This search looks among 12 films with (11-20) faces that contain sulfur for an electron affinity of 3.460 eV within 0.060 eV. Each candidate is calculated in turn with HSE06@PBE in GPAW. Relaxation of the structures had been done with PBE before this step. Listed here is band gap for the candidates, as found in earlier calculations.

| candidate | crystal structure | film | band gap (eV) |
|---|---|---|---|
| Zn6Cd2SeS7(11-20) | – | 8 Å, Se at the surface | 3.24 |
| CdS(11-20) | – | 8 Å, S at the surface | 2.69 |
| LiNbS3(11-20) | R3c | 12.6 Å | 1.89 |
| ZnHgS2(11-20) | R3m | 6.0 Å | 2.44 |
| Mg2ZnTe2S(11-20) | P3m1 | 8.7 Å | 2.71 |
| ZnCd2SeS2(11-20) | P3m1 | 8.3 Å | 2.57 |
| Cd5SeS4(11-20) | R3m | 6.3 Å | 2.51 |
| Cd3SeS2(11-20) | P3m1 | 6.4 Å | 2.46 |
| Zn3Se2S(11-20) | P3m1 | 6.0 Å | 3.05 |
| Sr2SO(11-20) | R-3m | 4.0 Å | 3.22 |
| Ca2Zn2SeS3(11-20) | P3m1 | 6.3 Å | 3.41 |
| Pb2SeS(11-20) | R-3m | 8.6 Å | 1.85 |

For films with (11-20) faces that contain sulfur, earlier results indicate that electron affinity mostly falls where band gap is larger. The search uses this to pick candidates.

The search begins with ZnCd2SeS2(11-20), which gives 4.041 eV. Since the result is above the target, Mg2ZnTe2S(11-20) is chosen next for its larger band gap of 2.71 eV. Its result is 3.513 eV. With this result the crystal that was looked for has been found.